### Finding the biaxial strain in the (001) plane at which CaMgHfGe2 (Cmmm) reaches the wanted in-plane stress

At what biaxial strain in the (001) plane does the in-plane stress of CaMgHfGe2 (Cmmm) come to -1.5 GPa, within 0.3 GPa? The runs below, done with PBEsol in VASP 6.6.1, answer this. Keep in mind that we can run it at -2, -1, +1 and +2 %, and at no other setting.

Starting at +2 %, the result was 2.4 GPa. The value so far is too high. Since more stretching needs more tensile stress, the next setting belongs on the side that corrects this, so I tried +1 %, which gives 1.3 GPa. A straight line through the last two runs reaches the target at about -1.5 %. The nearest setting available is -2 %, which gave -3.3 GPa. The linear estimate from the two latest runs is about -0.8 %. At -1 %, the nearest setting available, the result was -1.5 GPa. This result is close enough to -1.5 GPa, so no further runs are needed. The search took four runs in total.

Here are all the runs described above, in the order I made them.

| strain (%) | in-plane stress (GPa) |
|---|---|
| 2 | 2.4 |
| 1 | 1.3 |
| -2 | -3.3 |
| -1 | -1.5 |